Which of 13 crystals that contain lead has a transverse speed of sound of 3.616 km/s, within 0.100 km/s? This was determined by calculating the transverse speed of sound of one candidate at a time in UPET 0.3.1 with PET-MAD-S 1.6+D3(BJ).

Values of mean nearest-neighbour distance known from earlier calculations are listed below for each candidate:

```
candidate      structure  mean nearest-neighbour distance (Å)
GePbC2             P-4m2                               2.0786
CaPbF4              R-3m                               2.3938
Cs3Cd2PbF9         P-3m1                               2.4303
Ba2TiPbO6          Fm-3m                               2.1761
Ti2SnPbO6           I4mm                               1.9629
PbTiO3              P4mm                               1.9943
Si4GePbN8          F-43m                               1.8898
SiSn2PbO8           Cmmm                               1.9191
Si4PbC5            I-4m2                               1.9309
MgSnPbBr6           P312                               2.7651
MgPb2Br6           P-31m                               2.7731
Mg5PbSe3S3            Cm                               2.4941
Zn4Ge2SnPbAs8         C2                               2.4597
```

Earlier results for crystals that contain lead indicate that those with a larger mean nearest-neighbour distance mostly have a lower transverse speed of sound, and the choice was guided by this.

1. Starting with Si4GePbN8, a value of 4.972 km/s is found.
2. The value is too high. A candidate with a larger mean nearest-neighbour distance, Ba2TiPbO6 at 2.1761 Å, was calculated next and yields 3.546 km/s.

With the target of 3.616 km/s matched within tolerance, the search ends at this crystal after two runs.